At which biaxial strain in the (111) plane does the density of CdTe (rock salt) come to 7.01 g/cm³? The answer is found by calculations with HSE06 in VASP 6.6.1. A deviation of up to 0.01 g/cm³ is accepted. Calculations are restricted to the settings -1.5, -0.75, 0, +0.75 and +1.5 %.

The search starts at 0 %. The result is 7.11 g/cm³.

The value so far is too high. Since stretching a crystal usually lowers its density, the next setting is taken from the side this points to. That setting is +1.5 %. It gives 7.01 g/cm³. The result is close enough to the target. The search finishes after two runs.